# Selecting from crystals of space group Pm that contain sulfur by band gap

We search 11 crystals of space group Pm that contain sulfur for a band gap of 1.102 eV, within 0.060 eV, with one SCAN calculation in VASP per candidate. Prior to these calculations, the structures were relaxed with PBE. For all candidates, the mean atomic mass is known beforehand and listed below.

```
candidate    mean atomic mass (u)
Cd2SeSO8                       39
Cd2SeS                         84
BeCd2HgS4                      70
ReMo3Sb2S4                     85
ZrHfTi2S8                      52
Nb2AlCoS2                      56
ReMoSbS2                       94
MgCdHg2Te3S                   119
Re3MoSb2S4                    103
Li2Al2Se3S                     42
TaVS5                          56
```

Among crystals of space group Pm that contain sulfur, a higher mean atomic mass has mostly gone with a smaller band gap in earlier results. The choice is guided by this. The search begins with Cd2SeSO8, with a band gap of 2.679 eV. The value exceeds the target, so ReMo3Sb2S4, with a higher mean atomic mass of 85 u, comes next and gives 0.000 eV. A straight line through the last two results puts the target at a mean atomic mass of about 66 u. Of those left, BeCd2HgS4 (70 u) comes nearest and gives 1.294 eV. A higher mean atomic mass should lower the result, so Cd2SeS (84 u) is calculated next, giving 1.070 eV. This result is within tolerance of the target, so this is the crystal sought.